**Density of TaCu3Se3S (R3m) as a function of biaxial strain in the (11-20) plane**

For TaCu3Se3S (R3m), which biaxial strain in the (11-20) plane gives a density of 6.09 g/cm³? Within 0.01 g/cm³ is close enough. Calculations with PET-OMAD-S in UPET 0.3.1 will tell. Runs are only possible at 0, +0.5, +1 and +1.5 %.

The first run is at 0 %. It gives 6.21 g/cm³. The current value is too high. It is known that stretching a crystal usually lowers its density. This points towards +0.5 %, which gives 6.17 g/cm³. A straight line through the last two runs reaches the target at about +1.50 %. The nearest setting available is +1.5 %. It gives 6.09 g/cm³. This meets the target of 6.09 g/cm³. We stop here.